# Setting the density of Sr3CdFe2O6 (C2/m) by adjusting the biaxial strain in the (100) plane

The aim is to find the biaxial strain in the (100) plane at which the density of Sr3CdFe2O6 (C2/m) equals 5.464 g/cm³ to within 0.010 g/cm³. I use PET-OMat-S calculations carried out with UPET. Only the settings -1.6, -0.8, 0, +0.8 and +1.6 % could be computed, so the answer has to be chosen from among them.

I begin at 0 %, where I find 5.413 g/cm³. At this point my result was too low. It is known that stretching a crystal usually lowers its density, so the next setting I chose was -0.8 %, and it yielded 5.461 g/cm³. This is close enough to 5.464 g/cm³ to meet the tolerance, and I stopped there.